This search varies the biaxial strain in the (001) plane for LiGdSO (P4/nmm). The target volume per atom is 16.026 Å³, within 0.020 Å³. Each run is a calculation with PBE in VASP 6.6.1. Only the settings -1, -0.5, 0, +0.5 and +1 % can be computed.

At 0 %, the first run gives 16.222 Å³. The value is too high. We know that stretching a crystal usually gives it more volume. So we move to −0.5 %. The result is 16.118 Å³. Drawing a straight line through the last two results points to about −0.94 %. The next run is at −1 %, the nearest possible. It gives 16.012 Å³. This lies within the tolerance. The search is complete after three runs.